Calculations (PBEsol, VASP) are used to find at which strain along [0001] under uniaxial stress the Fermi velocity of VFeC (P3m1) equals 2.24 ×10⁵ m/s, to within 0.01 ×10⁵ m/s. Runs are possible only at the following settings: -0.8, 0, +0.8 and +1.6 %.

The first run is made at +1.6 %. Result: 2.27 ×10⁵ m/s. Since the first run, at the outermost setting, came out too high, the search is confined to the settings on one side of it. The next run, at +0.8 %, gave 2.24 ×10⁵ m/s. The target of 2.24 ×10⁵ m/s is met at +0.8 % (2.24 ×10⁵ m/s). Total: two runs.